Finding the pressure that sets the density of Rb2SnCl6 (Fm-3m)

We seek the pressure that brings the density of Rb2SnCl6 (Fm-3m) to 3.256 g/cm³. The tolerance is 0.020 g/cm³. Calculations use PBEsol in GPAW 26.7.0. Calculations are available only at 0, 0.5, 1, 1.5 and 2 GPa.

A first run at 1.5 GPa yields 3.551 g/cm³. The value so far is too high. Since pressure raises the density, the next run uses 1 GPa. It gives 3.473 g/cm³. A straight line through the last two runs reaches the target at about -0.39 GPa. The nearest available setting is 0 GPa. It gives 3.269 g/cm³. It matches the target of 3.256 g/cm³ within the tolerance. No further runs are needed.

The runs are summarized below in the order performed.

| pressure (GPa) | density (g/cm³) |
|---|---|
| 1.5 | 3.551 |
| 1 | 3.473 |
| 0 | 3.269 |